## Minimum optical phonon frequency of WN (wurtzite) as a function of biaxial strain in the (0001) plane

At which biaxial strain in the (0001) plane does the minimum optical phonon frequency of WN (wurtzite) reach 81.27 cm⁻¹, within 0.40 cm⁻¹? PBE calculations in SIESTA answer this. Calculations are available only at -3.6, -2.4, -1.2 and 0 %.

A first calculation at 0 % yields 82.15 cm⁻¹.

A value above the target at the end of the range leaves only one direction open. The run with -1.2 % comes next and gives 81.26 cm⁻¹. With this run the target of 81.27 cm⁻¹ is reached within the tolerance, after two runs in all.